## Locating the shear strain between [110] and [001] that yields a desired mean nearest-neighbour distance for CaCl2 (fluorite)

Using Quantum ESPRESSO 7.5 with PBEsol, we search for the shear strain between [110] and [001] that brings the mean nearest-neighbour distance of CaCl2 (fluorite) to 2.8564 Å within 0.0020 Å. The accessible settings are restricted to 0, +1.12, +2.25 and +3.38 %.

We start at 0 % and obtain 2.8682 Å.

The first run used a setting at one end of the available range and gave a value above the target, so only settings on one side remain. The next run, at +1.12 %, gives 2.8568 Å.

This value falls inside the tolerance, which concludes the search.